In this example we have 12 films with (111) faces and want to find one whose work function is 3.6 eV, within 0.1 eV. The work function is calculated for one candidate at a time, using PBE in Quantum ESPRESSO 7.5.

Before we start, it helps to look at what earlier calculations tell us. The following table gives the mean nearest-neighbour distance for each candidate.

<table>
<tr><th>candidate</th><th>crystal structure</th><th>film</th><th>mean nearest-neighbour distance (Å)</th></tr>
<tr><td>Al3Cu(111)</td><td>Cu3Au type</td><td>11.4 Å</td><td>2.69</td></tr>
<tr><td>La9Mg2In(111)</td><td>–</td><td>9 Å, Mg at the surface</td><td>3.46</td></tr>
<tr><td>Fe3Pt(111)</td><td>Cu3Au type</td><td>4.3 Å</td><td>2.60</td></tr>
<tr><td>GaFe3(111)</td><td>Cu3Au type</td><td>4.2 Å</td><td>2.46</td></tr>
<tr><td>LaPb3(111)</td><td>Cu3Au type</td><td>8.6 Å</td><td>3.44</td></tr>
<tr><td>PdPt3(111)</td><td>Cu3Au type</td><td>4.6 Å</td><td>2.76</td></tr>
<tr><td>Au(111)</td><td>bcc</td><td>4.8 Å</td><td>2.76</td></tr>
<tr><td>FeSi2(111)</td><td>fluorite</td><td>6.2 Å</td><td>2.29</td></tr>
<tr><td>Ta(111)</td><td>bcc</td><td>9.6 Å</td><td>2.73</td></tr>
<tr><td>In(111)</td><td>bcc</td><td>14.3 Å</td><td>3.22</td></tr>
<tr><td>W(111)</td><td>bcc</td><td>6.4 Å</td><td>2.64</td></tr>
<tr><td>Tl(111)</td><td>bcc</td><td>5.7 Å</td><td>3.35</td></tr>
</table>

For films with (111) faces, earlier results suggest that a larger mean nearest-neighbour distance usually goes together with a smaller work function. This gives us a useful hint about which candidate to try next. The first candidate is W(111), and the calculation gives a work function of 4.1 eV. The result is too high. Following our rule, we turn to Au(111), which has a larger mean nearest-neighbour distance of 2.76 Å, and obtain 5.6 eV. The result for Au(111) has moved away from the target, against our rule of thumb, which shows that the mean nearest-neighbour distance is not all that matters. We continue the search from here. Since the result is too high, the next candidate should have a larger mean nearest-neighbour distance. La9Mg2In(111), at 3.46 Å, gives 3.0 eV. Estimate by straight line: mean nearest-neighbour distance ≈ 3.30 Å. Next Tl(111) (3.35 Å): 3.7 eV. So this is the crystal we were looking for, with a result close enough to 3.6 eV. The search took four runs.